This search targets a minimum direct gap of 4.110 eV (within 0.008 eV) for BaTiO3 (Pm) by varying the biaxial strain in the (001) plane. All runs use GLLB-SC in GPAW 26.7.0. All structures were relaxed with PBEsol prior to the calculations reported here. The settings available to me were 0, +0.5, +1 and +1.5 %, and I have no results in between.

I start at +1.5 % and obtain 3.949 eV. My first result, obtained at one limit of the settings, was below the target. With only one direction left to explore, I ran +1 % next and obtained 3.998 eV. Drawing a straight line through the two most recent results, I place the target at about -0.14 %. The calculation at 0 %, the closest setting available, yields 4.112 eV. This is close enough to 4.110 eV to meet the tolerance, and I stopped there.